Sought here is the biaxial strain in the (0001) plane at which Zn2Cd4Se3S3 (P3m1) attains a volume per atom of 25.643 Å³, within 0.040 Å³, as calculated with PBE in VASP. For this search, the permitted settings are -0.75, 0, +0.75 and +1.5 % and no others.

With the first setting, +1.5 %, the value is 26.351 Å³. It is known that stretching a crystal usually gives it more volume. As the current value is too high, the next setting is +0.75 %, and it gives 26.106 Å³.

Drawing a straight line through the last two results puts the target near -0.67 %, so the next run is at -0.75 %. It gives 25.615 Å³. This lies within the tolerance, and the search ends here.